Matching a wanted maximum atomic spin moment within single layers that contain chlorine

This part records a search among 10 single layers that contain chlorine for a maximum atomic spin moment of 3.5 μB, within 0.1 μB. Each candidate was calculated on its own with r2SCAN in GPAW. Each candidate's mean nearest-neighbour distance is known from earlier calculations and is given in the following table.

| candidate | mean nearest-neighbour distance (Å) |
|---|---|
| MnCl2 | 2.5446 |
| CoCl2 | 2.4371 |
| VClO | 2.1061 |
| CrCl3 | 2.3516 |
| Cr2I2Br3Cl | 2.5163 |
| VCrCl6 | 2.3589 |
| FeCl3 | 2.3867 |
| Cr2IBr3Cl2 | 2.4639 |
| VCl3 | 2.3840 |
| Cr2Br3Cl3 | 2.4171 |

Among single layers that contain chlorine, the earlier calculations mostly pair a larger mean nearest-neighbour distance with a larger maximum atomic spin moment. I applied this rule only to single layers that contain chlorine when choosing the next candidate. The search began with VCrCl6, which gave a maximum atomic spin moment of 2.8 μB. Since the result was too low, the next candidate needed a larger mean nearest-neighbour distance. I chose Cr2IBr3Cl2, with 2.4639 Å, and got 2.8 μB. The result was below the target, so the next run was MnCl2, with its larger mean nearest-neighbour distance of 2.5446 Å. It gave 4.4 μB. A straight line through the last two results puts the target at a mean nearest-neighbour distance of about 2.4992 Å. Of the candidates left, Cr2I2Br3Cl comes nearest with 2.5163 Å, and it gave 2.9 μB. The search ended with no crystal found. From the rule I followed and the values collected so far, I expected the mean nearest-neighbour distance of the wanted crystal to fall between 2.5163 Å and 2.5446 Å. No candidate left untried has a mean nearest-neighbour distance in that interval. Of the crystals I did compute, Cr2I2Br3Cl came closest, with 2.9 μB.